This part searches for a value of the biaxial strain in the (100) plane that brings the strain normal to the plane of In2AsP (P-4m2) to -1.009 %. Results within 0.200 % count as a match. The method is GFN1-xTB, and the program is tblite. The calculations can only be done at -2, -1, +1 and +2 %.

A first run is made at -2 %. It gives 2.075 %. So far the result is too high. Since a crystal that is stretched in a plane usually gets thinner across it, the next setting should be -1 %. The run with -1 % gives 1.006 %. Following a straight line through the last two points, the target lies near +0.9 %. The next run is therefore at +1 %. It gives -0.965 %. The result matches -1.009 % within the tolerance. So the search stops after three runs.

The next table summarizes the runs. Each row is one run, in the order it was made.

| strain (%) | normal strain (%) |
|---|---|
| -2 | 2.075 |
| -1 | 1.006 |
| 1 | -0.965 |